# Biaxial strain in the (001) plane needed for a chosen density in Ni2SiGe (Pmc2_1)

This search finds the biaxial strain in the (001) plane for which the density of Ni2SiGe (Pmc2_1) equals 7.126 g/cm³ within 0.020 g/cm³. Calculations: PBEsol, VASP. The search is limited to -2.4, -1.2, 0, +1.2 and +2.4 %. Runs at other settings are not possible.

First run: +2.4 %, giving 7.067 g/cm³.

The current value is too low, and stretching a crystal usually lowers its density. We therefore try +1.2 % and get 7.164 g/cm³. Between +1.2 % and +2.4 % there is no further setting to try. Their results enclose the target of 7.126 g/cm³, yet neither meets the tolerance. The best is +1.2 %, at 7.164 g/cm³. A linear estimate puts the target at about +1.7 %.